## Which of the crystals that contain molybdenum has the wanted mean nearest-neighbour distance

Among 13 crystals that contain molybdenum, we search for a mean nearest-neighbour distance of 2.78 Å, with a tolerance of 0.02 Å. The mean nearest-neighbour distance is calculated for one candidate after another, with LDA in SIESTA. The mean atomic mass of each candidate is already known. It is listed below.

| candidate | mean atomic mass (u) |
|---|---|
| HfMo2 (cubic Laves) | 123.5 |
| WMoS4 (Pmmn) | 68.0 |
| ZrMoTe2Se2 (Pm) | 100.1 |
| TaMo (Cmmm) | 138.4 |
| WMo2 (Fmmm) | 125.2 |
| Ta2NbMoC4 (Cmm2) | 74.8 |
| NbMoTe2Se2 (P3m1) | 100.3 |
| W3MoO12 (Cm) | 52.5 |
| TaWMo2Se8 (Pmm2) | 99.0 |
| Ta5MoC3N3 (P3m1) | 89.9 |
| ReMoS4 (Cm) | 68.4 |
| TiNbVMoSi4 (Pmm2) | 50.0 |
| GaMo3 (Pm-3n) | 89.4 |

Among crystals that contain molybdenum, a higher mean atomic mass mostly goes with a larger mean nearest-neighbour distance. This is known from earlier results. It guided my choice.

1. For WMoS4, the first candidate, we get 2.39 Å.
2. The value is too low, so the next crystal needs a higher mean atomic mass. We try NbMoTe2Se2 (100.3 u) and get 2.63 Å.
3. Fitting a straight line to the last two results, we expect the target at a mean atomic mass of about 120.5 u. The best match left is HfMo2, with 123.5 u. This gives 2.78 Å.

It meets the target within the tolerance. The search needed three runs to find this crystal.